The question here is which pressure brings the lattice parameter c of Cs2AgBiIBr5 (I4mm) to 11.116 Å, within 0.030 Å. I ran PBEsol in Quantum ESPRESSO to find it. The available runs cover 0, 2, 4 and 6 GPa and nothing in between.

I start at 0 GPa and get 11.512 Å. At this point the value was too high, and it is known that pressure usually shortens the lattice parameters. Following that, I tried 2 GPa, which gave 11.278 Å. A straight line through the last two runs reaches the target at about 3.4 GPa. The nearest setting available is 4 GPa, which gives 11.099 Å. That is close enough, so no further runs were needed.